**Finding the pressure at which GaBN2 (P-6m2) reaches a target band gap**

Calculations with rev-vdW-DF2 in VASP 6.6.1 were used to determine the pressure at which GaBN2 (P-6m2) attains a band gap of 1.009 eV, within 0.020 eV. Only the settings 0, 1, 2, 3 and 4 GPa are accessible in the present set of runs.

Our initial setting of 0 GPa gives 1.339 eV. 2 GPa was tried next, because the first run, made at the end of the range of settings, gave a value that was too high and left candidates on one side only. It gave 1.072 eV. Moving further in the same direction, to 3 GPa, yields 0.963 eV. Neither 2 GPa nor 3 GPa, which are neighbouring settings, gives a result within the tolerance, although the target of 1.009 eV lies between their values. The closest result is that of 3 GPa, namely 0.963 eV. A linear estimate between the two points gives about 2.6 GPa.